# Finding the biaxial strain in the (0001) plane at which ZrTa6C7 (R-3m) reaches a target mean nearest-neighbour distance

The question addressed here is the biaxial strain in the (0001) plane needed for the mean nearest-neighbour distance of ZrTa6C7 (R-3m) to reach 2.229 Å within 0.001 Å. It is answered by PBEsol calculations run in the unnamed code. Calculations are available only at -1.5, -0.75, 0, +0.75 and +1.5 %.

The first run, at 0 %, gives 2.227 Å. It is known that stretching a crystal usually moves its atoms apart. Given a result that is too low, the search continued with +0.75 %, which gave 2.234 Å. The neighbouring settings 0 % and +0.75 % give results on either side of 2.229 Å, both outside the tolerance. No setting in the search satisfies it. The best available is 0 %, with 2.227 Å, while a linear estimate puts the target at about +0.21 %.